### Matching a wanted band gap among crystals of space group P6_3/mmc

Here the question is which crystal among 15 crystals of space group P6_3/mmc reaches a band gap of 9.2 eV, within 0.2 eV. We calculate the band gap candidate by candidate with r2SCAN in GPAW. Before these calculations, all structures were relaxed with a different method, rev-vdW-DF2. We can use the mean atomic mass, which is already known for all candidates, and which the table below lists.

| candidate | mean atomic mass (u) |
|---|---|
| AlN | 20.49 |
| BAs | 42.87 |
| MnTe2 | 103.38 |
| HfS2 | 80.87 |
| ReTe2 | 147.14 |
| GeC | 42.32 |
| BN | 12.41 |
| WS2 | 82.65 |
| CoTe2 | 104.71 |
| H | 1.01 |
| VTe2 | 102.05 |
| BSb | 66.28 |
| GaN | 41.87 |
| SiC | 20.05 |
| GaP | 50.35 |

Since earlier results for crystals of space group P6_3/mmc show that those with a higher mean atomic mass mostly have a smaller band gap, we let the mean atomic mass guide our choice. The first candidate is BSb, and the calculation gives 0.0 eV. Too low. A crystal with a lower mean atomic mass should bring us closer, so we try H with 1.01 u, which gives 9.2 eV. The search among the crystals is complete, since this one meets the target of 9.2 eV.